**Finding the biaxial strain in the (0001) plane that gives Rb3As (P6_3/mmc) a chosen density**

Suppose we need the density of Rb3As (P6_3/mmc) to be 3.115 g/cm³, within 0.010 g/cm³. We find the biaxial strain in the (0001) plane that achieves this by calculating with PBE+D4 in CP2K at one setting after another. Runs were not possible at arbitrary settings. We could use -2, -1, 0, +1 and +2 % and no others.

The first run, at 0 %, gives 3.065 g/cm³. The result so far is too low. Since stretching a crystal usually lowers its density, the next setting should lie on the side that corrects this, so we ran -2 %, which gave 3.168 g/cm³.

From a linear estimate based on the last two runs, about -1.0 % should reach the target. The closest setting available is -1 %, giving 3.116 g/cm³. That is close enough to the target of 3.115 g/cm³, and no further runs were needed. In total the search took three runs.